# Finding the biaxial strain in the (11-20) plane that gives TaNbAg2O6 (R3) a chosen volume per atom

The question is this. At which biaxial strain in the (11-20) plane does the volume per atom of TaNbAg2O6 (R3) reach 12.375 Å³, within 0.020 Å³? We answer it with calculations using r2SCAN in the unnamed code. Runs can only be made at 0, +0.8, +1.6 and +2.4 %.

The search begins at 0 %, and this run gives 12.183 Å³. Here the result is too low. Since stretching a crystal usually gives it more volume, we can tell where to look rather than guess. The next run uses +0.8 %, and it yields 12.280 Å³. Drawing a straight line through the last two results, we expect the target near +1.58 %. We run at +1.6 %, the closest setting available, and obtain 12.384 Å³. At +1.6 % we obtain 12.384 Å³, and the target is met. In total the search took three runs.